Here's the question. We have 12 crystals that contain bismuth. Which one has a mean nearest-neighbour distance of 3.12 Å, within 0.05 Å? We calculate the mean nearest-neighbour distance with PBEsol in VASP 6.6.1, one candidate at a time.

For each candidate we already know the mean atomic mass. Here it is:

| candidate | structure | mean atomic mass (u) |
|---|---|---|
| Bi4S3O3 | P2/m | 98.0 |
| NaBiF6 | R-3 | 43.2 |
| SrCaMg4Bi4 | P2/m | 106.1 |
| BiAsO4 | I4_1/a | 58.0 |
| In5TlBi6 | P-4m2 | 169.4 |
| GaIn2BiO6 | R3 | 60.4 |
| VPb2BiO6 | Amm2 | 77.0 |
| Ge2BiSbSe5 | Cm | 96.8 |
| Bi2P2Te3 | C2/m | 123.2 |
| Cs2BiSbTe4 | C2/m | 138.4 |
| Cs2CuBiF6 | Fm-3m | 65.2 |
| Au2Bi | cubic Laves | 201.0 |

In crystals that contain bismuth, earlier results link the two. A higher mean atomic mass mostly means a larger mean nearest-neighbour distance. We let that steer the choice.

First candidate: SrCaMg4Bi4. Result: 3.00 Å.

Below target. Next is Bi2P2Te3, whose mean atomic mass is higher, at 123.2 u. We get 2.88 Å.

That's the wrong way for Bi2P2Te3, even though the rule of thumb said otherwise. So the mean atomic mass isn't everything. The search goes on. Being below the target, the result calls for a higher mean atomic mass. The next candidate, In5TlBi6 at 169.4 u, gives 3.14 Å.

That is close enough to 3.12 Å. We are done after three runs.